Target: a lattice parameter a of 4.8976 Å for PbO2 (rutile), within 0.0050 Å. The setting varied is pressure, and the lattice parameter a is calculated with PBEsol using VASP. Only the following settings can be checked: 0, 1.5, 3 and 6 GPa.

Run 1 was made at 0 GPa and gave 4.9999 Å. The value so far is too high. Since pressure usually shortens the lattice parameters, the next run moves to 3 GPa, which gives 4.9473 Å.

Drawing a straight line through the last two results puts the target near 5.8 GPa. At 6 GPa, the nearest setting available, the result is 4.9006 Å. That is within tolerance of the target, so the search stops here.

Below is the complete list of runs, kept in the order they were performed.

```
pressure (GPa)   a (Å)
0               4.9999
3               4.9473
6               4.9006
```